The question was at which biaxial strain in the (001) plane the volume per atom of RbK3Te4Se (Imm2) comes to 43.2 Å³, within 0.1 Å³. I answered it by calculations with PBE in VASP 6.6.1. Only the settings -1.5, -1, -0.5 and 0 % can be run, and no values in between.

I began at 0 %, which gave 43.8 Å³. It is known that stretching a crystal usually gives it more volume. As the value was too high, the next run used -0.5 %, and the result was 43.5 Å³. On a straight line through the two latest runs, the target falls at about -1.00 %. The run at -1 %, the closest available, gave 43.2 Å³. With this result the target is met within the tolerance, after three runs.

I have collected all of these runs in the following table, in chronological order.

| strain (%) | volume per atom (Å³) |
|---|---|
| 0 | 43.8 |
| -0.5 | 43.5 |
| -1 | 43.2 |